Here we search among 11 crystals of space group R3m for one with a volume per atom of 27.08 Å³, within 0.80 Å³. Each candidate is calculated in turn with PBE in Quantum ESPRESSO.

The mean atomic mass of each candidate is already known and is listed below.

| candidate | mean atomic mass (u) |
|---|---|
| Mg2BeHg2Te5 | 110 |
| AlGa3Sb2As2 | 79 |
| ZrSiGeC | 51 |
| MgScGaO4 | 29 |
| Zn4Te3Se | 90 |
| B4SbAsP2 | 38 |
| MgZn3CdO5 | 41 |
| Al2O3 | 20 |
| Zn2Pb3Se2S3 | 101 |
| Sc4GaN5 | 32 |
| KYTeS | 72 |

To choose the next candidate, we rely on a trend seen in earlier results for crystals of space group R3m: a higher mean atomic mass mostly comes with a larger volume per atom. Our first choice is MgScGaO4. Its volume per atom is 11.57 Å³. That is too low, so next comes a crystal with a higher mean atomic mass: Zn4Te3Se, whose mean atomic mass is 90 u. It gives 27.97 Å³. Drawing a straight line through the last two points, we expect the target at a mean atomic mass of roughly 87 u. AlGa3Sb2As2, with 79 u, is nearest among those left. Its result is 26.87 Å³. The value agrees with the target within the tolerance, and the search is complete after three runs.